This section identifies a crystal among 13 crystals of three elements whose band gap equals 3.8 eV within 0.1 eV. Each candidate is calculated in turn with LDA in the unnamed plane-wave code. All candidates come with a known mean atomic mass, given in the following table.

```
candidate               mean atomic mass (u)
BaCeO3 (R-3c)                             65
GaCuSe2 (chalcopyrite)                    73
LaWN3 (P2_1/m)                            73
GaAlAs2 (P-4m2)                           62
ScAl3N4 (P1)                              23
ZrTeSe (P4/nmm)                           99
BaRu2As2 (I4/mmm)                         98
K2PtCl6 (Fm-3m)                           54
ZnGeP2 (chalcopyrite)                     50
ZrSnTe (P4/nmm)                          113
MgIn2O4 (Imma)                            45
Na2MoO4 (Fddd)                            29
SrMoO4 (I4_1/a)                           41
```

The choice of candidates follows a trend seen in earlier results for crystals of three elements. In these, a higher mean atomic mass usually comes with a smaller band gap.

LaWN3 comes first, with a calculated band gap of 1.7 eV. The value falls short of the target. We therefore choose Na2MoO4, whose mean atomic mass is lower at 29 u, and obtain 4.1 eV. From a straight line through the two most recent results, the target corresponds to a mean atomic mass of about 34 u. The closest remaining crystal is SrMoO4 (41 u), with a result of 3.7 eV. This crystal fulfils the criterion, which concludes the search.